Among 8 elemental crystals, we look for a degree of spin polarisation near the Fermi level of 50 %, with a tolerance of 2 %. The degree of spin polarisation near the Fermi level is calculated with LDA in VASP, one crystal after another.

The mean nearest-neighbour distance of each candidate is known from previous calculations and is given in the table.

| candidate | mean nearest-neighbour distance (Å) |
|---|---|
| Sm (hcp) | 3.477 |
| Co (Cmcm) | 2.341 |
| Ni (bcc) | 2.355 |
| Gd (hcp) | 3.439 |
| Co (bcc) | 2.366 |
| Ni (hcp) | 2.419 |
| Ni (Fd-3m) | 2.365 |
| Co (I4/mmm) | 2.369 |

Earlier results for elemental crystals show that those with a larger mean nearest-neighbour distance mostly have a higher degree of spin polarisation near the Fermi level. This guides the choice of candidates.

Our first choice is Ni (Fd-3m), with a result of 55 %.

The result is above the target. Next is Co (Cmcm), with a smaller mean nearest-neighbour distance of 2.341 Å, which gives 5 %.

We need a higher value, so we choose Ni (bcc) with its larger mean nearest-neighbour distance of 2.355 Å. It gives 26 %.

To sum up the search: to reach 50 %, the wanted crystal would need a mean nearest-neighbour distance somewhere between 2.355 Å and 2.365 Å. This follows from the rule we used and from the results we already have. Among the candidates not yet tried, none has a mean nearest-neighbour distance in that range, so we end the search here. The best we reached was 55 %, for Ni (Fd-3m).